Target volume per atom of Mg7Ti (P-6m2): scan over biaxial strain in the (0001) plane

The task was to find the biaxial strain in the (0001) plane at which the volume per atom of Mg7Ti (P-6m2) reached 21.680 Å³, within 0.040 Å³. This was answered with calculations using PBE in VASP. Runs were limited to -0.75, 0, +0.75 and +1.5 %, and the answer was sought among these settings only.

We started at 0 %, which gave 21.921 Å³.

So far the value had been too high. It is established that stretching a crystal usually gives it more volume, so -0.75 % was chosen for the next run, and it gave 21.661 Å³.

With this result inside the tolerance, the search was complete after two runs.

From interpolation between the runs, the setting for exactly 21.680 Å³ was estimated at about -0.695 %.